This search uses PBE in the unnamed plane-wave code to find the biaxial strain in the (10-10) plane at which Si5Ge2SnC4 (P3m1) reaches a volume per atom of 14.772 Å³ within 0.020 Å³. The calculations can only be run at the following settings: 0, +0.5, +1 and +1.5 %.

At +1.5 %, the starting point, the calculation yields 14.974 Å³.

The result so far is too high. Since stretching a crystal usually gives it more volume, the next setting should lie on the side that corrects this, so we ran +0.5 %, which gave 14.762 Å³. This result meets the target within the tolerance, so we stopped the search at this point.